Target: in-plane stress of -2.28 GPa for ZrTiPb2O6 (P4mm), within 0.50 GPa. Setting to vary: biaxial strain in the (001) plane. Calculations with LDA in Quantum ESPRESSO 7.5. We can compute at -2.4, -1.2, +1.2 and +2.4 % and at no other settings.

Run 1, at -2.4 %, gives -4.17 GPa.

-1.2 % is next, because more stretching needs more tensile stress and the value so far is too low. It gives -2.29 GPa.

The result is within the tolerance. The search is finished after two runs.